### Screening of crystals that contain aluminium for a given minimum direct gap

The aim was to find which of 16 crystals that contain aluminium has a minimum direct gap of 0.84 eV, within 0.10 eV. Candidates were calculated one after another using WC in FLEUR. The crystal structures had been relaxed beforehand with a different method, HSE06.

The following table lists the mean atomic mass, which is known for every candidate.

| candidate | structure | mean atomic mass (u) |
|---|---|---|
| Al2HgTe4 | P-42m | 109.3 |
| Al2CuAsS2 | I-4m2 | 42.8 |
| LaLuAl2O6 | P4/mmm | 46.4 |
| Al2CuAsSe2 | I-4m2 | 58.4 |
| Al2CdTe4 | P-42m | 96.7 |
| AlAu2BSe4 | I-4 | 93.5 |
| AlCuS2 | P6_3/mmc | 38.7 |
| AlN | wurtzite | 20.5 |
| LiAl2AgTe4 | I-4 | 84.9 |
| AlBN2 | R3m | 16.5 |
| Al2GeSe | I-42d | 51.4 |
| AlGaIn2N4 | Cmmm | 47.8 |
| Ca2NbAlO6 | Fm-3m | 29.6 |
| AlCuTe2 | I-42d | 86.4 |
| AlAgS2 | I-42d | 49.7 |
| AlAgS2 | P3m1 | 49.7 |

Earlier results for crystals that contain aluminium show that those with a higher mean atomic mass mostly have a smaller minimum direct gap. This trend guides the choice of candidates.

1. The first candidate was Ca2NbAlO6, with a minimum direct gap of 3.08 eV.
2. The last result exceeded the target. We therefore moved to a higher mean atomic mass and calculated LiAl2AgTe4 (84.9 u), obtaining 1.76 eV.
3. To lower the result, the next candidate needed a higher mean atomic mass. Al2HgTe4, with 109.3 u, gave 0.84 eV.

It is therefore the crystal that was looked for. The search required three runs.